Using SevenNet-0 in SevenNet, I compute the formation energy of one candidate after another among 11 crystals that contain tantalum until one is at −2.997 eV/atom to within 0.100 eV/atom. I collected the mean nearest-neighbour distance of the candidates from earlier calculations:

```
candidate  structure  mean nearest-neighbour distance (Å)
Ca2LuTaO6     P4/mmm                               2.1548
TaGe2         P6_222                               2.6827
TaMoCN          P3m1                               2.2056
HfTaNbN3        Imm2                               2.1897
ScTaMnCo        P4mm                               2.6332
Na2TaNbS6         R3                               2.3919
TaVPC          P-6m2                               2.2806
LaYTa2O8          Cm                               2.0015
TiTaNb2O8         Pm                               1.9931
K2TaVS6       P4/mmm                               2.5611
TaNbCo4        F-43m                               2.5170
```

Earlier results for crystals that contain tantalum show that those with a larger mean nearest-neighbour distance mostly have a higher formation energy. I use this to choose the next candidate.

I started with TaGe2 and got −0.256 eV/atom. To bring the value down I chose Ca2LuTaO6, whose mean nearest-neighbour distance of 2.1548 Å is smaller. Its result is −3.022 eV/atom. Good enough: this crystal meets the target, and it took two runs.